Which of the 12 crystals that contain titanium has a refractive index within 0.030 of 2.207? I calculated the candidates in turn with r2SCAN+D3(BJ), using the unnamed code. Earlier calculations provide the band gap for every candidate, as shown in the following table.

```
candidate,structure,band gap (eV)
La2MgTiO6,R-3,3.71
SrTiO3,R3c,2.45
TiO2,I4_1/amd,2.52
MgTiZnSnO6,R3,3.31
TiO2,P4_2/mnm,2.23
MgTiO3,R3c,3.90
TiO2,P6_222,3.93
Mg2TiSnO6,R3,3.75
TiO2,Fd-3m,3.80
TiZn2SnO6,R3,3.22
BaTiF6,R-3m,5.05
SrMgTi2O6,Fm-3m,2.39
```

Among crystals that contain titanium, a larger band gap has generally gone together with a lower refractive index in earlier results. The selection here is guided accordingly.

1. Starting with TiO2 (P4_2/mnm), the result is 2.644.
2. The value is too high. Moving to a larger band gap, the next candidate was TiZn2SnO6, with 3.22 eV, and it gave 2.198.

The search ends with TiZn2SnO6, whose result of 2.198 meets the target.